This section records a search for the pressure that brings the lattice parameter a of PdTe2 (CdI2 type) to 4.0115 Å, with a tolerance of 0.0040 Å. All runs use PBEsol in SIESTA. Calculations are available only at the following settings: 0, 2, 4, 6 and 8 GPa.

The first setting tried is 6 GPa, and the value there is 3.9951 Å. Because pressure usually shortens the lattice parameters, a value that is too low points the search towards 2 GPa, where the result is 4.0369 Å. The last two runs, joined by a straight line, point to about 4.4 GPa. The nearest setting that can be used is 4 GPa, giving 4.0127 Å. This is within the tolerance, and the search ends after three runs.